# Pressure required for a target volume per atom in Si2Ge (Imma)

At which pressure does the volume per atom of Si2Ge (Imma) come to 20.60 Å³, to within 0.06 Å³? Calculations with PBEsol in GPAW are used to find out. Only the settings 0, 1.5, 3, 4.5 and 6 GPa can be run.

The search starts at 0 GPa, with a result of 20.99 Å³.

So far the value is too high. It is known that pressure lowers the volume per atom. The next setting is therefore 1.5 GPa, which gives 20.64 Å³. This is within the tolerance, and the search ends.